### Which crystal fits? A target minimum direct gap among crystals of space group Cm

Which of 15 crystals of space group Cm has a minimum direct gap of 2.93 eV, within 0.10 eV? We calculate the minimum direct gap for one candidate at a time. Each run uses r2SCAN+rVV10 in VASP. The structures used here come from an earlier relaxation with PBEsol.

We already have the mean atomic mass of each candidate. The table shows these values.

<table>
<tr><th>candidate</th><th>mean atomic mass (u)</th></tr>
<tr><td>Zn2CdO3</td><td>49</td></tr>
<tr><td>In2SiGeO7</td><td>40</td></tr>
<tr><td>Al2Ga3Sb3As2</td><td>78</td></tr>
<tr><td>ScAl2GaN4</td><td>28</td></tr>
<tr><td>Zn5PbSe4S2</td><td>76</td></tr>
<tr><td>Zn2SnO3</td><td>50</td></tr>
<tr><td>Al2GaInN4</td><td>37</td></tr>
<tr><td>Ga4Sb2AsP</td><td>79</td></tr>
<tr><td>Al3GaIn2P6</td><td>47</td></tr>
<tr><td>Pb4TeSe2S</td><td>143</td></tr>
<tr><td>MgZn2O3</td><td>34</td></tr>
<tr><td>Sc2SiGeO7</td><td>28</td></tr>
<tr><td>LuAl2GaO6</td><td>39</td></tr>
<tr><td>Si3Ge4Sn3</td><td>73</td></tr>
<tr><td>Al4GaInN6</td><td>31</td></tr>
</table>

Earlier data on crystals of space group Cm help here. In these, the minimum direct gap is mostly smaller where the mean atomic mass is higher. This tells us which candidate to try.

Al2GaInN4 is calculated first. Its minimum direct gap is 2.14 eV. The last result is too low. We therefore try ScAl2GaN4, whose mean atomic mass of 28 u is lower. This gives 3.78 eV. Draw a straight line through the last two points. It meets the target at a mean atomic mass of about 33 u. We take MgZn2O3, with 34 u, which gives 1.78 eV. We are below the target. Next is Al4GaInN6, with a lower mean atomic mass of 31 u. Its result is 2.93 eV. The tolerance is met. We have found the crystal we were looking for.